### A search of point defects in crystals that contain aluminium for a specified maximum gap near the Fermi level

Using PBEsol in VASP, we compute the maximum gap near the Fermi level of 13 point defects in crystals that contain aluminium one by one until a candidate reaches 2.6 eV within 0.1 eV. For each candidate, the distance to the site's neighbours is known from earlier calculations, as the following table shows.

```
candidate  crystal structure                                                                defect  mean distance to neighbours (Å)
AlAgS2                 I-42d                                            Se-doped, cell of 32 atoms                           2.4983
GaAl3N4                P-43m                                                                 25% C                           1.9631
Al4Sb3P                   Cm                                                              16.7% Te                           2.7339
AlGa2As3                P3m1                                            Se-doped, cell of 24 atoms                           2.5582
AlGaInP3                P3m1                                            Sc-doped, cell of 24 atoms                           2.5012
Al2Se3                    Cc                                            Te-doped, cell of 30 atoms                           2.5255
AlIn2AsP2               P3m1                                            Te-doped, cell of 24 atoms                           2.8270
Al5InAs6                  Cm                                                                10% Zn                           2.4477
ScAlIn2O6                 R3                                                              12.5% Zn                           2.1749
AlBO3                   R-3c                                            Zn-doped, cell of 40 atoms                           1.7812
YSc3Al2N6                 Cm                                                               5.56% C                           2.2857
AlGa5As6                  Pm                                            Si-doped, cell of 24 atoms                           2.4185
AlInCdO4                 R3m  Sn-doped, +1.5% biaxial strain in the (0001) plane, cell of 28 atoms                           2.1282
```

The choice of candidates follows a trend seen in earlier results for point defects in crystals that contain aluminium. In these, a larger distance to the site's neighbours usually comes with a smaller maximum gap near the Fermi level.

Our first calculation, for Te-doped Al2Se3, gives 1.4 eV. To bring the value up, we move to ScAlIn2O6 with 12.5% Zn, which has a smaller distance to the site's neighbours (2.1749 Å). Its result is 2.6 eV. This makes it the crystal sought, and the search stops here.